**Strain along [001] under uniaxial stress needed for a given band gap in ScNbO4 (Pmn2_1)**

This entry records a search for the strain along [001] under uniaxial stress at which ScNbO4 (Pmn2_1) attains a band gap of 2.408 eV to within 0.007 eV, using LDA in VASP. Before these calculations, each structure was relaxed with PBEsol. Calculations for this entry are available only at -3, -2, -1 and 0 %.

Starting at 0 %, the calculation gives 2.542 eV.

Too high at the extreme setting, so the next run moves inward. At -2 % the result is 2.461 eV.

A straight line through the last two runs reaches the target at about -3.3 %. The nearest available setting is -3 %, which gives 2.410 eV.

The result lies within the allowed deviation from the target, so the search ends after three runs.